For TiVSi4 (F222), the biaxial strain in the (001) plane is sought at which the strain normal to the plane equals 0.97 % to within 0.10 %. The strain normal to the plane is calculated with r2SCAN using VASP. Only the settings -3, -1.5, +1.5 and +3 % were available for the calculations.

At +3 %, the result was -0.99 %. It is known that a crystal that is stretched in a plane usually gets thinner across it. As the present value is too low, the search moved to +1.5 %, which gave -0.48 %. The last two results, joined by a straight line, indicate roughly -2.8 %. At -3 %, the closest setting, the result was 1.01 %. The result agrees with the target of 0.97 % within the tolerance, so no further runs are needed. The search took three runs.